## A survey of crystals that contain titanium in search of a wanted density

We want to find, among 9 crystals that contain titanium, one whose density is 2.8 g/cm³ to within 0.2 g/cm³. Each candidate is calculated in turn with PET-OMat-S in UPET.

The mean atomic mass of each candidate is already known and is listed below.

| candidate | structure | mean atomic mass (u) |
|---|---|---|
| Ti2VMoSi4 | Pmm2 | 44 |
| TiAl2 | fluorite | 34 |
| Hf2Ti2VN5 | I4mm | 57 |
| TiFeO3 | Cmcm | 30 |
| YTiSn | P4/nmm | 85 |
| Ti2TaSiC2 | P-6m2 | 55 |
| KTiAsCl2 | P-6m2 | 47 |
| TiTaNb2O8 | Cm | 45 |
| ZrTiSi | P4/nmm | 56 |

The choice is guided by a trend seen in earlier results for crystals that contain titanium: a higher mean atomic mass mostly comes with a higher density. For ZrTiSi, the first candidate, the result is 5.2 g/cm³. This is too high, so we turn to a crystal with a lower mean atomic mass: TiAl2, with 34 u. It gives 2.8 g/cm³. This is the crystal we wanted, and the search ended after two runs.